We want to know at which shear strain between [11-20] and [1-100] the band gap of SnS2 (CdI2 type) comes to 1.24 eV, give or take 0.01 eV. The calculations were done with LDA in GPAW 26.7.0. Before these calculations, the structures had been relaxed with r2SCAN+D3(BJ). Keep in mind that we can run it at 0, +1.5, +3 and +4.5 %, and at no other setting.

At +4.5 %, the first calculation gave 1.03 eV.

Next comes +1.5 %, with a result of 1.18 eV. The reason for this choice is that the first run, at an end of the available settings, gave a value that was too low, which leaves only one side open.

The linear estimate from the two latest runs is about +0.3 %. At 0 %, the nearest setting available, the result was 1.24 eV.

That meets the target within the tolerance, so there was no need to go further. In all, the search used three runs.